# The lattice parameter c of Ba5Ta2Nb2O15 (P-3m1) as a function of share of Ba replaced by Sr

For Ba5Ta2Nb2O15 (P-3m1), the task is to locate the share of Ba replaced by Sr that gives a lattice parameter c of 11.5044 Å, with a tolerance of 0.0200 Å. The runs are done with PBEsol in the unnamed plane-wave code. We cannot choose the setting freely, because runs are possible only at 0, 40, 60, 80 and 100 %.

The search begins at 0 %, where the value is 11.7323 Å. Since the first run, made at the end of the range, gave a value that was too high, every setting that could lower it lies on the same side. We take 60 % next and find 11.5661 Å. Drawing a straight line through the last two results, we expect the target near 82 %. We run the closest available setting, 80 %, and obtain 11.5510 Å. The change was in the right direction, yet too small. Going further, to 100 %, gives 11.4503 Å. No setting meets the tolerance. The target of 11.5044 Å falls between the results for the neighbouring settings 80 % and 100 %, and there is no setting between these two to try. Of the two, 80 % comes closer, giving 11.5510 Å. Interpolating linearly, we would expect the target near 89 %.